**Finding a set minimum direct gap among crystals that contain sodium**

Among 10 crystals that contain sodium, which one has a minimum direct gap of 2.24 eV, within 0.20 eV? TPSS calculations in VASP 6.6.1 are run for one candidate at a time. Geometries were not relaxed here. They were taken from a relaxation with PBEsol.

Candidates and their known mean atomic mass:

```
candidate           structure  mean atomic mass (u)
BaNa2MgP2O8             P-3m1                    28
NaNbO3       cubic perovskite                    33
NaNbO3                    R-3                    33
Na2HgO2                I4/mmm                    56
NaClO3                 P2_1/m                    21
NaNbO3                    R3c                    33
KNaMg2As2                P4mm                    43
NaCu3O2                  R-3m                    41
Na3Li2F5                 R-3m                    18
Na2TaNbO6                  R3                    42
```

For crystals that contain sodium, earlier results indicate that the minimum direct gap is mostly smaller where the mean atomic mass is higher. The search uses this to decide which candidate to try. The first candidate is KNaMg2As2. Its minimum direct gap is 1.21 eV. Too low. Next is a crystal with a lower mean atomic mass, NaCu3O2 at 41 u. Result: 1.33 eV. The result is below the target. NaNbO3 (cubic perovskite) has a lower mean atomic mass (33 u) and is tried next. It gives 2.36 eV. This crystal meets the target. Done.